Using HSE06@PBE in GPAW, we calculate the ionisation energy of 8 films that contain yttrium one at a time until one reaches 4.963 eV, within 0.060 eV. The crystal structures entering these calculations had been relaxed with LDA in a prior step.

For each candidate, the table below lists the band gap obtained in earlier calculations.

| candidate | crystal structure | film | band gap (eV) |
|---|---|---|---|
| NaYAsBr(11-20) | R3m | 12.4 Å | 2.35 |
| YAlO3(11-20) | P3m1 | 9.9 Å | 4.39 |
| LaYO3(010) | P2_1/m | 5.6 Å | 3.83 |
| YClO(101) | P4/nmm | 9.9 Å | 5.87 |
| Y3C2Br(11-20) | P-3m1 | 7.2 Å | 1.09 |
| YAgSe2(11-20) | P3m1 | 6.2 Å | 2.20 |
| Y2Ga5In3N10(11-20) | – | 8 Å, Y at the surface | 2.30 |
| YBiTeO2(100) | I4mm | 7.8 Å | 1.95 |

Earlier results for films that contain yttrium show that those with a larger band gap mostly have a higher ionisation energy. This trend guides the choice among the candidates.

For Y2Ga5In3N10(11-20), the first candidate, the calculated ionisation energy is 4.416 eV. Since the value is too low, we move to a crystal with a larger band gap, namely NaYAsBr(11-20) at 2.35 eV. Its result is 4.590 eV. This is too low, so a crystal with a larger band gap is chosen next: LaYO3(010), with a band gap of 3.83 eV. It gives 4.929 eV. The value for LaYO3(010), 4.929 eV, lies close enough to 4.963 eV, which concludes the search after three runs.